# Ionisation energy of films with (0001) faces: locating a target value

Problem: which of 10 films with (0001) faces has an ionisation energy of 3.9 eV, within 0.2 eV? The ionisation energy is calculated with r2SCAN in VASP 6.6.1, one candidate at a time. Before these calculations, the structures were relaxed with PBEsol. The following table lists the band gap of each candidate, known from earlier calculations.

| candidate | crystal structure | film | band gap (eV) |
|---|---|---|---|
| GeSn(0001) | R-3m | 7.1 Å, H-capped | 0.386 |
| Ge3N4(0001) | – | 8 Å, N at the surface | 1.109 |
| Al2O3(0001) | R-3c | 8.7 Å | 5.643 |
| MgGeO3(0001) | R-3 | 9.2 Å | 4.552 |
| GdCl3(0001) | P6_3/m | 6.1 Å | 2.797 |
| CaMg2Sb2(0001) | P-3m1 | 14.9 Å | 1.527 |
| Bi2O3(0001) | R-3c | 6.9 Å | 2.453 |
| Ba3GaN3(0001) | – | 8 Å, Ga at the surface | 0.873 |
| B6As(0001) | R-3m | 7.9 Å | 1.487 |
| CaPb2Sb2(0001) | – | 8 Å, Pb at the surface | 0.160 |

Earlier results for films with (0001) faces show that those with a larger band gap mostly have a higher ionisation energy. This guides the choice of the next candidate.

1. The search begins with Al2O3(0001), which gives 7.0 eV.
2. Since the value exceeds the target, we move to a smaller band gap and take Bi2O3(0001), whose band gap is 2.453 eV. The result is 4.2 eV.
3. The linear estimate from the last two results is a band gap of about 2.111 eV. The closest remaining candidate is CaMg2Sb2(0001), at 1.527 eV, which gives 4.0 eV.

The tolerance is met, and the search ends with this crystal.